You wanted to know what biaxial strain in the (0001) plane brings the strain normal to the plane of In5AsP4 (R3m) to −1.8 %, give or take 0.2 %. I ran PBE+D3 calculations in CP2K to find out. The set-up only allows runs at -3, -1.5, +1.5 and +3 %, so I can't check any intermediate values.

A first calculation at −1.5 % came out at 0.9 %.

So far the value had come out too high. As a crystal that is stretched in a plane usually gets thinner across it, the sensible next step was +3 %, and that run gave −1.7 %. That falls within the tolerance, so no further runs were needed.